# Crystals that contain tin screened for a target elastic constant C44

Using SIESTA 5.4.2 with WC, the elastic constant C44 was computed candidate by candidate to find which of 11 crystals that contain tin comes to 29.45 GPa within 2.00 GPa. Each candidate's formation energy has been obtained in earlier calculations. The values are summarised in the following table.

```
candidate,structure,formation energy (eV/atom)
CuPtSn2,P-3m1,-0.273
CdSnSb2,I-42d,0.037
Sn3Te2S,P-3m1,-0.384
SnO2,rutile,-1.704
LiPdSn2,Heusler,-0.399
Ag3Sn,Cu3Au type,-0.019
AuSn,NiAs type,-0.126
Zn2Sn,antifluorite,0.298
Sn2SeO3,R-3m,-1.244
ZnSnSb2,I-42d,0.061
LiHgSnSb2,P-4m2,-0.104
```

Among crystals that contain tin, a higher formation energy has mostly gone with a lower elastic constant C44 in earlier results, and the choice of candidates follows this trend.

1. Calculation starts with Sn3Te2S, which gives 51.42 GPa.
2. The value lies above the target. The search therefore moves to Zn2Sn, whose formation energy of 0.298 eV/atom is higher, and obtains 2.65 GPa.
3. Next, LiHgSnSb2 is chosen, since its formation energy of -0.104 eV/atom lies nearest to -0.077 eV/atom, where a straight line through the last two results meets the target. It gives 14.22 GPa.
4. Since the value is below the target, the next choice is CuPtSn2, whose formation energy is lower at -0.273 eV/atom. The result is 60.91 GPa.
5. A straight line through the last two results puts the target at a formation energy of about -0.159 eV/atom. Of the remaining candidates, AuSn comes nearest (-0.126 eV/atom) and gives 30.23 GPa.

This crystal is therefore the one sought, and the search ends here.